The question is at which biaxial strain in the (0001) plane the volume per atom of Fe2Pt3 (R-3m) reaches 13.503 Å³, within 0.008 Å³. Calculations with SevenNet-0 in SevenNet are used to answer it. Only the settings -1.5, -1, -0.5 and 0 % were available for the calculations.

The initial run at 0 % returned 13.606 Å³.

Given that stretching a crystal usually gives it more volume, a value that is too high indicates on which side the next setting should lie. Accordingly, -1 % was chosen and gave 13.504 Å³. The target is reached at -1 %, with 13.504 Å³, after two runs.